We want to find the pressure at which LiCu2Si (Heusler) has a lattice parameter a of 5.4753 Å, give or take 0.0100 Å. To get there we run r2SCAN calculations in VASP 6.6.1. The settings we can run are 0, 5, 10, 15 and 20 GPa, and those are the only ones available to us.

First we try 15 GPa. The result is 5.5159 Å. Here the physics tells us where to go: pressure usually shortens the lattice parameters. Our value is too high, so we step to 20 GPa and get 5.4691 Å. This is close enough to 5.4753 Å, and we can stop after two runs.